Among 12 crystals that contain aluminium, the goal is a minimum direct gap of 3.7 eV, within 0.1 eV. Candidates are calculated individually with PBEsol using the unnamed code. The table below lists the shortest interatomic distance of each candidate, as known from earlier calculations.

```
candidate    structure  shortest distance (Å)
Al3BC         P6_3/mmc                   2.00
LuAlO3        P6_3/mmc                   1.83
TaAlO4            C2/m                   1.81
MgAl2O4         spinel                   1.92
AlP        zinc blende                   2.37
Al2O3         corundum                   1.86
AlN           P4_2/mnm                   1.87
AlTlF4          P4/mmm                   1.78
LaAlO3            R-3c                   1.90
AlBiO3             R3c                   1.88
AlHO2           Cmc2_1                   1.02
AlN           wurtzite                   1.89
```

To choose the next candidate, it helps that for crystals that contain aluminium a larger shortest interatomic distance has mostly gone with a smaller minimum direct gap in earlier results.

For the first calculation I took Al3BC. The result is 1.6 eV. Too low, so the next choice is AlTlF4, whose shortest interatomic distance is smaller at 1.78 Å. The result is 4.3 eV. From a straight line through the two most recent results, the target should sit at a shortest interatomic distance of about 1.83 Å. The best match left is LuAlO3 at 1.83 Å, giving 3.8 eV. That is within tolerance, so this crystal is the answer to the search.